Searching among crystals that contain indium for a particular band gap

Which of 13 crystals that contain indium has a band gap of 0.59 eV, within 0.10 eV? I calculated the band gap with r2SCAN+rVV10 in VASP, one candidate at a time. The geometries were relaxed beforehand, using PBE.

The table gives the mean atomic mass of each candidate, which I knew beforehand:

```
candidate    structure  mean atomic mass (u)
NaMn2InS4        I-42m                  47.0
Al2GaInN4           P1                  36.8
InNi3Bi          P-6m2                 100.0
Al2GaInN4         Ama2                  36.8
Al2GaInO6           R3                  33.5
AlInO3        P6_3/mmc                  38.0
Sr3In            Fm-3m                  94.4
InPt3       Cu3Au type                 175.0
AlGaIn2Se6          R3                  80.0
InCuO2          Pna2_1                  52.6
GaIn2Sb2As        Imm2                 103.0
Al2GaInN4          R3m                  36.8
InBiSeO2          I4mm                  87.0
```

To pick the next candidate, I leaned on a pattern seen in earlier results for crystals that contain indium: where the mean atomic mass is higher, the band gap is mostly smaller.

The first candidate is InNi3Bi, and its band gap comes out as 0.00 eV.

The result is below the target, so I picked AlGaIn2Se6, whose mean atomic mass is lower at 80.0 u. It gives 0.00 eV.

Falling short of the target, I turned to a crystal with a lower mean atomic mass, InCuO2 at 52.6 u. It gives 0.65 eV.

This crystal fits the target of 0.59 eV, and I stopped there after three runs.